Using GPAW with r2SCAN, I determine at which strain along [100] under uniaxial stress the minimum direct gap of Zr2HfTiO8 (I-42m) is 3.927 eV, to within 0.007 eV. I can run the calculations only at the following settings: -3, -1.5, 0, +1.5 and +3 %.

I start at 0 %. The result is 4.029 eV. With the value above the target and only one run done, I probe at +1.5 %. The result is 3.980 eV. I estimate the target at about +3.1 % with a straight line through the previous two runs. Running at +3 %, the nearest setting, I obtain 3.928 eV. That meets the target of 3.927 eV within the tolerance, and the search ends after three runs.